To find which of 8 crystals that contain hafnium reaches a maximum zone-centre phonon frequency without LO shift of 643.1 cm⁻¹ (within 20.0 cm⁻¹), I ran PBEsol in CP2K 2026.2 on one candidate after another.

Here is the volume per atom for each candidate, taken from earlier calculations:

```
candidate            volume per atom (Å³)
HfSnS4 (Imma)                       22.97
HfNi2 (cubic Laves)                 13.32
HfTi2CN2 (P3m1)                     10.30
HfTiC2 (P4/mmm)                     11.18
HfWN2 (P-6)                         11.34
Hf3PbSe8 (Cmmm)                     27.32
HfW (CsCl type)                     17.94
HfPt2Sn (Heusler)                   18.14
```

Among crystals that contain hafnium, a larger volume per atom has mostly gone with a lower maximum zone-centre phonon frequency without LO shift in earlier results. I relied on that when picking candidates.

I started with HfPt2Sn, which gives 147.1 cm⁻¹. To bring the value up, HfTi2CN2 is chosen for its smaller volume per atom (10.30 Å³). Result: 647.5 cm⁻¹. So this crystal is the answer, after two runs.